Which of 13 films that contain gallium has a band gap of 0.386 eV, within 0.080 eV? The band gap is calculated for one candidate at a time with PBE in SIESTA 5.4.2. Earlier calculations provide the mean nearest-neighbour distance for all candidates, shown in the table.

| candidate | crystal structure | film | mean nearest-neighbour distance (Å) |
|---|---|---|---|
| Ti2Ga3Si3(100) | – | 8 Å, Si at the surface | 2.63 |
| AlGaAsN(11-20) | P3m1 | 7.2 Å | 2.03 |
| LiGaCuPTe(110) | – | 10 Å, Cu at the surface | 2.50 |
| NaLiGaPTe(110) | – | 10 Å, Na at the surface | 2.56 |
| Li2AlGaO4(010) | C2/m | 5.8 Å | 1.90 |
| AlGa2Pt2(0001) | – | 10 Å, Al at the surface | 2.60 |
| BaGaCu2(11-20) | R-3m | 8.7 Å | 2.69 |
| GaSb(110) | zinc blende | 13.2 Å | 2.70 |
| GaInAsN(11-20) | P3m1 | 3.8 Å | 2.07 |
| Ti2Al3Ga3(100) | – | 8 Å, Al at the surface | 2.71 |
| Ga2AsN(11-20) | P3m1 | 3.6 Å | 2.02 |
| Al2GaAs3(100) | I-4m2 | 6.0 Å | 2.49 |
| AlGaSbAs(11-20) | P3m1 | 6.3 Å | 2.54 |

In earlier results for films that contain gallium, mean nearest-neighbour distance and band gap have mostly moved in opposite directions, a larger mean nearest-neighbour distance going with a smaller band gap. This helps decide which candidate to try.

Starting with Ti2Al3Ga3(100), the band gap comes out at 0.000 eV.

Too low, so AlGa2Pt2(0001) is tried next, with a smaller mean nearest-neighbour distance of 2.60 Å. Its result is 0.000 eV.

The result is below the target. The next candidate, Al2GaAs3(100), has a smaller mean nearest-neighbour distance of 2.49 Å and gives 0.385 eV.

This crystal is the one that was looked for, so the search ends after three runs.